**Choice of the biaxial strain in the (100) plane for a wanted volume per atom in SnO2 (rutile)**

The volume per atom of SnO2 (rutile) is to be brought to 12.806 Å³, within 0.020 Å³. The required biaxial strain in the (100) plane is found by runs with WC, done in SIESTA. Runs are possible only at -3, -1.5, 0, +1.5 and +3 %.

The first run is made at 0 %. It gives 12.584 Å³. The present value is too low. The side to search is set by a known relation: stretching a crystal usually gives it more volume. Accordingly +1.5 % is used. It yields 12.690 Å³.

By a linear estimate, about +3.1 % is needed. This is rounded to +3 %. There, 12.795 Å³ is obtained. The target of 12.806 Å³ is therefore reached within the tolerance. The search stops here.

The runs are collected in the table below. They are given in the order in which they were carried out.

| strain (%) | volume per atom (Å³) |
|---|---|
| 0 | 12.584 |
| 1.5 | 12.690 |
| 3 | 12.795 |